At which biaxial strain in the (001) plane does the volume per atom of Si3GeC2 (Cm) come to 12.92 Å³, within 0.02 Å³? This was determined from PBEsol calculations in Quantum ESPRESSO. Only the settings -1.5, -0.75, 0, +0.75 and +1.5 % are accessible in the present set of runs.

Starting from −0.75 %, we obtain 13.03 Å³. At this stage the result was too high. It is known that stretching a crystal usually gives it more volume, so −1.5 % was chosen next, giving 12.91 Å³. No further settings were tried, as this value falls within the tolerance. The search thus required two runs. Exactly 12.92 Å³ would follow at approximately −1.438 %, as interpolated between the runs.